Ba2TiSnO6 (P4/mmm): finding the biaxial strain in the (110) plane that gives the wanted mean nearest-neighbour distance

At what biaxial strain in the (110) plane does the mean nearest-neighbour distance of Ba2TiSnO6 (P4/mmm) reach 2.148 Å, within 0.002 Å? We answer this with rigid-ion Morse calculations in LAMMPS 22 Jul 2025. The calculations can be done at -2, -1, 0, +1 and +2 %. No other settings are available.

The first try is at 0 %, and it gives 2.173 Å. With the value too high, we look to what we know: stretching a crystal usually moves its atoms apart. This points to -1 %, which gives 2.161 Å.

The linear estimate from the last two runs is about -2.1 %. The nearest setting is -2 %. There we get 2.148 Å. The search ends here, after three runs, since this result meets the target within the tolerance.